At what share of Zn replaced by Cd does MgZn3O4 (Amm2) reach a lattice parameter b of 6.694 Å, within 0.020 Å? Calculations with PBEsol in Quantum ESPRESSO can answer that, as follows. Of all the settings one might want, only 0, 33.3, 66.7 and 100 % can actually be computed.

A first run at 33.3 % comes out at 6.641 Å. Since the result is too low and a single run cannot tell the direction, I checked 0 % as well. The result there is 6.442 Å. The last step went the wrong way, so the next run is at 100 %, on the other side. It gives 7.012 Å. The results at 33.3 % and 100 % bracket the target. A run at 66.7 %, in between, gives 6.723 Å. Between the neighbouring settings 33.3 % and 66.7 % the result passes through 6.694 Å, but neither run lands within tolerance, so no setting qualifies. The nearest is 66.7 %, giving 6.723 Å. A linear estimate between the two places the target near 55 %.